### The minimum direct gap of crystals that contain cadmium and the search for a wanted value

Which of 8 crystals that contain cadmium has a minimum direct gap of 2.385 eV, within 0.100 eV? To answer this, HSE06 calculations are run in VASP on one candidate after another. The crystal structures used here had been relaxed beforehand with PBEsol. The following table gives the mean atomic mass of each candidate, which is known beforehand.

```
candidate,structure,mean atomic mass (u)
CdTe,P3_121,120.00
CdSnPbSe3,P3m1,112.54
Cd5HgSe3S3,P3m1,91.31
Cd5TeSe4,Imm2,100.55
MgCdC2O6,R-3,25.67
CdSiH2O4,Pm,25.81
MgCd4Te3Se2,I-4m2,101.47
NaCdCl3,cubic perovskite,48.35
```

For crystals that contain cadmium, it is known from earlier results that the mean atomic mass and the minimum direct gap mostly move in opposite directions: those with a higher mean atomic mass tend to have a smaller minimum direct gap. This served as a guide in choosing.

1. For CdSiH2O4, the first candidate, the minimum direct gap is 4.435 eV.
2. Since the result lies above the target, the next candidate should have a higher mean atomic mass. This is NaCdCl3, with 48.35 u, and its calculation gives 4.249 eV.
3. As this is above the target, the next candidate is Cd5HgSe3S3, whose mean atomic mass of 91.31 u is higher. Its calculation yields 1.155 eV.

At this point the search comes to an end without a match. Taken together, the results so far and the rule that guided the search place the wanted crystal at a mean atomic mass between 48.35 u and 91.31 u, yet none of the candidates not yet tried falls in that interval. The closest result was that of Cd5HgSe3S3, at 1.155 eV.